This section locates, by optB86b-vdW calculations in VASP 6.6.1, the pressure for which the lattice parameter a of TiPbSO2 (Amm2) equals 4.79 Å within 0.01 Å. Calculations are available only at 0, 4, 8 and 12 GPa.

The first run, at 0 GPa, gives 4.86 Å. The value so far is too high. Since pressure usually shortens the lattice parameters, the next run used 8 GPa, which gave 4.72 Å. Drawing a straight line through the last two results gives about 4.0 GPa for the target. At 4 GPa, the nearest setting available, the result is 4.79 Å. This result lies within the tolerance, which ends the search after three runs.